At which pressure does LiH3CO3 (Pna2_1) have a band gap of 5.63 eV, within 0.02 eV? To be answered by r2SCAN+D3(BJ) calculations in VASP. Runs are available only at 0, 1, 2 and 4 GPa.

At 0 GPa: 5.77 eV. Result of the first run is above the target. That run already sat at the limit of the range, so the search can only move one way. 2 GPa gives 5.67 eV. Continue further, to 4 GPa: 5.57 eV. Neither 2 GPa nor 4 GPa gives a value within tolerance, although the target of 5.63 eV lies between the two results and no setting exists between them. 2 GPa is nearer, at 5.67 eV. Interpolated setting for the target: about 2.8 GPa.

Summary of all runs above, oldest first:

```
pressure (GPa)  band gap (eV)
0                        5.77
2                        5.67
4                        5.57
```